### Finding a crystal with a given density among crystals that contain cobalt

Among 13 crystals that contain cobalt, we looked for a density of 7.35 g/cm³, within 0.30 g/cm³. The density was computed with PBE in VASP 6.6.1 for one candidate at a time. Below, the candidates are listed with their known mean atomic mass.

```
candidate     structure  mean atomic mass (u)
CoPd3        Cu3Au type                 94.55
AlCo2Cu           P-6m2                 52.10
FeCoPd2          P4/mmm                 81.90
HfAl3Co4          Im-3m                 61.90
CoSnO3              R3c                 45.13
CoNi2Ir3Si3        P3m1                 93.03
CoRh7Ru6           P3m1                 98.98
Fe2Co3Au3         P-4m2                109.92
CsCoCl3        P6_3/mmc                 59.64
LuCo2GeSn          I4mm                 96.84
Co2PtRuSi4         R-3m                 65.79
Co2Pd2N          P4/mmm                 68.94
Ti2FeCoO6            R3                 30.65
```

We guided the choice by a trend seen in earlier results for crystals that contain cobalt. Those with a higher mean atomic mass mostly show a higher density. LuCo2GeSn was calculated first. It gives 9.29 g/cm³. The result exceeds the target. Co2Pd2N, with its lower mean atomic mass of 68.94 u, gives 9.49 g/cm³. With Co2Pd2N, the value moved away from the target. The mean atomic mass is therefore not all that matters, and we continued the search. To lower the result, we chose AlCo2Cu, whose mean atomic mass is lower (52.10 u). This gives 7.27 g/cm³. This crystal meets the target of 7.35 g/cm³, and the search ends.